Finding the share of N replaced by P that gives BN (wurtzite) a chosen lattice parameter a

The lattice parameter a of BN (wurtzite) should come to 2.694 Å, within 0.030 Å. The question is which share of N replaced by P achieves this. Runs with LDA in GPAW are used to find out. The search is limited to 0, 25, 50, 75 and 100 %. Runs cannot be made at any other setting.

At 50 %, the first calculation gives 2.867 Å. The result lies above the target. A second setting is needed to see the trend. At 0 %, the value is 2.522 Å. A linear estimate from the last two runs points to about 25 %. The closest setting that can be used is 25 %. The result there is 2.697 Å. That is close enough to 2.694 Å. No further runs are needed.